The question here is the pressure at which Ir (fcc) attains a volume per atom of 14.38 Å³, within 0.01 Å³, and it is answered by calculations with PBE in Quantum ESPRESSO. Runs could be performed at 0, 1.5, 3 and 4.5 GPa and at no other settings.

To begin with, a run at 0 GPa gives 14.51 Å³.

Here the value was too high, and pressure lowers the volume per atom. The next setting chosen on that basis was 3 GPa, giving 14.39 Å³.

Since this is within the tolerance of the target value, the search was complete after two runs.